We seek the share of Zr replaced by Pd that brings the density of states near the Fermi level of ZrCu (CsCl type) to 0.456 states/eV per atom, within 0.030 states/eV per atom, using PBEsol calculations in VASP. Given: calculations can be carried out at 0, 25, 50 and 75 % and at no intermediate or further setting.

First run, at 50 %: 0.783 states/eV per atom. The value is too high. One run does not give the direction, so a second run follows at 0 %: 1.106 states/eV per atom. Since the last step went the wrong way, the next run is on the other side, at 75 %. Result: 0.439 states/eV per atom. This is within the tolerance, and the search ends.